Using PBE in CP2K, we looked for the strain along [010] under uniaxial stress at which the mean nearest-neighbour distance of Nb2O5 (P2/m) equals 1.904 Å to within 0.002 Å. The calculations can only be carried out at -3, -2, -1 and 0 %, so the answer has to come from among these settings.

At 0 %, the first calculation yields 1.933 Å.

Our current value is too high. Physics points the way here: stretching a crystal usually moves its atoms apart. Following that, we moved to -1 % and obtained 1.923 Å.

A linear estimate based on the last two runs suggests about -2.9 %, so the next run is at -3 %, which comes out at 1.903 Å.

This lies within the tolerance of the target, so the search ends here, after three runs.